Calculations with EAM in LAMMPS 22 Jul 2025, carried out for one candidate at a time, are used to find which of 11 films that contain aluminium has a surface energy of 1.29 J/m² within 0.01 J/m².

From earlier calculations, the candidates have the following values of mean nearest-neighbour distance.

| candidate | crystal structure | film | mean nearest-neighbour distance (Å) |
|---|---|---|---|
| Al7Ni(11-20) | P-6m2 | 5.7 Å | 2.65 |
| Al3Cu2(11-20) | P-3m1 | 6.1 Å | 2.44 |
| Al5CoNi4(110) | P4/m | 13.7 Å | 2.44 |
| TiAl2(001) | I4_1/amd | 12.1 Å | 2.82 |
| Al4Ag(100) | C2/m | 8.2 Å | 2.74 |
| TaAl3(100) | I4/mmm | 5.8 Å | 2.74 |
| AlCoAg(11-20) | P3m1 | 4.2 Å | 2.57 |
| Al2CuAg(110) | P4mm | 6.0 Å | 2.69 |
| Al3Ni2(0001) | P-3m1 | 19.6 Å | 2.43 |
| AlCu(100) | C2/m | 17.3 Å | 2.54 |
| Al3CuPt(11-20) | P3m1 | 4.2 Å | 2.59 |

Earlier calculations on films that contain aluminium indicate that mean nearest-neighbour distance and surface energy mostly move in opposite directions: a larger mean nearest-neighbour distance usually accompanies a lower surface energy. The candidates are chosen accordingly. For the first candidate, Al7Ni(11-20), the calculation gives 1.14 J/m². The value lies below the target. The search therefore moves to Al3CuPt(11-20), with a smaller mean nearest-neighbour distance of 2.59 Å, and obtains 1.14 J/m². As the result falls short of the target, the next candidate has a smaller mean nearest-neighbour distance. This is AlCoAg(11-20), at 2.57 Å, which gives 1.38 J/m². The search ended without a match. The results so far and the rule that guided the search place the wanted crystal at a mean nearest-neighbour distance between 2.57 Å and 2.59 Å, but none of the untried candidates lies in that range. The closest result was that of AlCoAg(11-20), at 1.38 J/m².